The density of ZrHfSi2O8 (I-4m2) should reach 5.574 g/cm³, within 0.009 g/cm³. The strain along [100] under uniaxial stress needed for this is found by PBE calculations in VASP. Calculations are available only at -2.4, -1.2, 0, +1.2 and +2.4 %.

A first run at 0 % gives 5.666 g/cm³.

Because stretching a crystal usually lowers its density, a value that is too high points to the next setting, +2.4 %. It gives 5.576 g/cm³. This is within tolerance of the target, 5.574 g/cm³, and the search ends after two runs.